Protocol: the biaxial strain in the (001) plane needed for a target minimum direct gap of SnPbO2 (P4mm)

Aim: the biaxial strain in the (001) plane that brings the minimum direct gap of SnPbO2 (P4mm) to 1.864 eV, within 0.006 eV. Method: rev-vdW-DF2 in VASP. The protocol allows runs at 0, +1.2, +2.4 and +3.6 % and at no other settings.

I begin with a run at 0 % and obtain 1.890 eV. +1.2 % is my second choice: the first run sat at one end of the available settings and returned a value that was too high, so the remaining options all lie on one side. The run with +1.2 % gives 1.860 eV. That meets the target of 1.864 eV within the tolerance, and the search ends after two runs.